**Screening crystals of space group I4/mmm for a chosen density of states near the Fermi level**

Target: a density of states near the Fermi level of 0.27 states/eV per atom (tolerance 0.03 states/eV per atom) among 16 crystals of space group I4/mmm. I run r2SCAN in the unnamed plane-wave code on one candidate after another. I collect the mean nearest-neighbour distance of each candidate from earlier calculations in the table below.

| candidate | mean nearest-neighbour distance (Å) |
|---|---|
| ZrTa2N3 | 2.19 |
| InNiSn | 2.70 |
| Nb2Si2C3 | 2.09 |
| Zr2HfCN2 | 2.29 |
| YRu2P2 | 2.49 |
| TaAu2 | 2.82 |
| Sc2Zn4FeGe2 | 2.60 |
| MgPd2Pt5 | 2.76 |
| ThPt2Ge2 | 2.66 |
| LuC2 | 1.65 |
| WMo8 | 2.73 |
| Sc2GaC2 | 2.04 |
| ThCu2Si2 | 2.55 |
| W2Mo | 2.74 |
| ZrRu2Si2 | 2.49 |
| PtRhIr2 | 2.72 |

I go by a trend from earlier results for crystals of space group I4/mmm: the ones with a larger mean nearest-neighbour distance mostly also have a higher density of states near the Fermi level.

First candidate: ThPt2Ge2. Its density of states near the Fermi level comes out as 0.44 states/eV per atom. Too high. I switch to a smaller mean nearest-neighbour distance, choosing YRu2P2 at 2.49 Å: 0.34 states/eV per atom. The linear estimate from the last two results is a mean nearest-neighbour distance of roughly 2.37 Å. The closest remaining candidate is Zr2HfCN2, at 2.29 Å. Result: 0.24 states/eV per atom. This is the crystal sought. Search finished after three runs.